Which of 15 crystals that contain zinc has a band gap of 4.608 eV, within 0.100 eV? The band gap is calculated with PBEsol+D3(BJ) in GPAW 26.7.0, one candidate at a time. The crystal structures were relaxed beforehand with PBEsol, a different method from the one used for the values here. Before the search begins, the mean atomic mass is already available for every candidate, as shown below.

```
candidate   structure  mean atomic mass (u)
MgZnHgSe3          Cm                    88
MgZn2CdS4        P3m1                    49
KLaZnH6          P3m1                    28
ZnCd2Ge         F-43m                    91
Zn10TeSe8S         Cm                    72
ZnSiN2         Pna2_1                    30
ZnAlSbTe          R3m                    85
MgZn2Te3         P3m1                    90
ZnCu2GeSe4        I-4                    73
ZnGaInTe4         I-4                   109
MgZnF4         I4_1md                    28
ZnSiP2            R3m                    39
MgZnSe2           R3m                    62
ZnCd5O6          P31m                    60
ZnGa2S4           I-4                    48
```

Earlier data on crystals that contain zinc show a tendency that helps here. Those with a higher mean atomic mass mostly have a smaller band gap, and the next candidate is chosen accordingly.

The first calculation, for MgZn2CdS4, gives a band gap of 1.584 eV. The value is too low. A lower mean atomic mass should help, so MgZnF4 (28 u) is next. Its result is 4.561 eV. With this result the search is complete, and this is the crystal that was looked for.